Search among crystals that contain lanthanum for a crystal with a prescribed formation energy

The search concerned 12 crystals that contain lanthanum. A formation energy of -2.28 eV/atom, with a tolerance of 0.09 eV/atom, was to be found, and the candidates were calculated one at a time at the PBE level with Quantum ESPRESSO 7.5. The table below gives the previously known mean atomic mass of each candidate.

| candidate | structure | mean atomic mass (u) |
|---|---|---|
| LaY4P5 | R-3m | 64.9 |
| BaLaGaO4 | I4mm | 58.6 |
| LaCl3 | P6_3/m | 61.3 |
| La2YAlO6 | P3m1 | 49.0 |
| LaH3 | Fm-3m | 35.5 |
| LaAl3Au | I4mm | 83.4 |
| LaAl2BiO6 | I-42m | 49.8 |
| SrLaTaZnO6 | F-43m | 56.9 |
| La2AlPtPb2 | Imm2 | 152.4 |
| LaSn2PbO6 | R32 | 68.0 |
| La2SnPbO6 | R-3 | 70.0 |
| Sr2LaIrO6 | R-3 | 60.2 |

The selection is guided by earlier results for crystals that contain lanthanum, in which a higher mean atomic mass mostly went with a higher formation energy.

LaSn2PbO6 was calculated first, yielding a formation energy of -1.82 eV/atom. Since the last result was too high, a candidate with a lower mean atomic mass was taken. For LaAl2BiO6 (49.8 u), -2.65 eV/atom was obtained. A linear estimate from the last two results indicated a mean atomic mass of about 57.9 u. The nearest remaining candidate, BaLaGaO4 (58.6 u), yielded -2.61 eV/atom. The value falls short of the target. Accordingly, LaY4P5, whose mean atomic mass is higher at 64.9 u, was calculated next and yielded -1.64 eV/atom. The value exceeds the target. Accordingly, Sr2LaIrO6, whose mean atomic mass is lower at 60.2 u, was calculated next and yielded -2.28 eV/atom. This crystal is therefore the one that was sought, and the search is ended.